## Finding the shear strain between [001] and [100] that gives AlGa2P3 (Imm2) a chosen minimum direct gap

The shear strain between [001] and [100] is varied for AlGa2P3 (Imm2). The aim is a minimum direct gap of 2.756 eV, with a tolerance of 0.006 eV. VASP computes each run with mBJ. Before these calculations, the structures had been relaxed with PBE. We can run the calculation at 0, +2.25, +4.5 and +6.75 %, and at no other setting.

A run at +6.75 % comes first. It returns 2.572 eV. An extreme setting was tried first. The value there is too low. Only one direction is left open. Setting +4.5 % is run next. It yields 2.743 eV. This moved toward the target but did not reach it. The next setting is +2.25 %, beyond the last. It yields 2.775 eV. The settings +2.25 % and +4.5 % are neighbours. The target 2.756 eV lies between their results. Neither result is within the tolerance. The closest is +4.5 %, with 2.743 eV. A straight line between the two results reaches the target at about +3.6 %.

All runs from the steps above are collected below in the order in which they were made.

| strain (%) | minimum direct gap (eV) |
|---|---|
| 6.75 | 2.572 |
| 4.5 | 2.743 |
| 2.25 | 2.775 |